# Setting the Poisson's ratio of MgZnO2 (P3m1) through adjustment of the biaxial strain in the (0001) plane

Using Quantum ESPRESSO 7.5 with PBEsol, a series of runs is made to locate the biaxial strain in the (0001) plane at which the Poisson's ratio of MgZnO2 (P3m1) matches 0.365 to within 0.001. The available runs are restricted to -2, -1, 0, +1 and +2 %.

A first calculation at −2 % returns 0.369.

Next is 0 %, which gives 0.355. It was chosen because the first run, at an extreme of the range, gave a value above the target, so only one side of the range was left to search.

The last two points, joined by a straight line, meet the target at around −1.4 %. Taking the nearest available setting, −1 %, the result is 0.362.

The target of 0.365 falls between the results for −2 % and −1 %, two neighbouring settings, and outside the tolerance of both. The search therefore closes with no setting found. The nearest result is 0.362, from −1 %, and a straight-line estimate places the target at about −1.4 %.